Our goal here: a pressure of -0.6 GPa for Rh2H (antifluorite), within 1.0 GPa, by choosing the right volume per atom. All runs are done with PBE in VASP 6.6.1. Runs can only be done at the following settings: 10.717, 10.945, 11.173, 11.375 and 11.857 Å³.

Starting at 10.717 Å³, we obtain 14.0 GPa. We know that a smaller volume means a higher pressure. With the current value too high, that points towards 11.173 Å³, and the run there gives 4.2 GPa. Drawing a straight line through the last two results, the target lies near 11.40 Å³. The nearest available setting, 11.375 Å³, gives -0.1 GPa. That falls within the tolerance, so the search is finished.